At which share of S replaced by Se does the band gap of ZnS (zinc blende) come to 1.66 eV, within 0.05 eV? We answer this with PBEsol calculations in SIESTA. Runs are available at 0, 25, 50, 75 and 100 % and at no other setting.

The search begins at 0 %, which gives 2.27 eV. The opening run at the edge of the range returns a value above the target. That leaves settings on one side only, and 50 % comes next, with a result of 1.68 eV. This falls inside the tolerance, and no further run is needed.